# Share of Al replaced by Sc and the lattice parameter a of AlRu (CsCl type)

Calculations with PBEsol in VASP 6.6.1 show at which share of Al replaced by Sc the lattice parameter a of AlRu (CsCl type) comes to 3.003 Å, within 0.001 Å. Only the settings 0, 3.7, 6.25 and 12.5 % are available for runs.

A first run at 3.7 % gives 2.984 Å.

This value is too low. With only one run, the direction is open. A second run at 0 % gives 2.976 Å.

A straight line through the last two runs reaches the target at about 12.5 %. The nearest available setting is 12.5 %. It gives 3.003 Å.

This is close enough to the target of 3.003 Å. The search stops here.